**Finding the biaxial strain in the (001) plane that gives Zn2Si (antifluorite) the wanted mean nearest-neighbour distance**

Let's find which biaxial strain in the (001) plane brings the mean nearest-neighbour distance of Zn2Si (antifluorite) to 2.489 Å, within 0.001 Å. The calculations use LDA in the unnamed plane-wave code. The set of possible runs is limited to -2, -1, 0, +1 and +2 %.

So first we try -2 %. That gives 2.479 Å. The current value is too low. It is known that stretching a crystal usually moves its atoms apart. Following that, the next setting is 0 %, with a result of 2.489 Å. That is within the tolerance, so the search ends here, after two runs.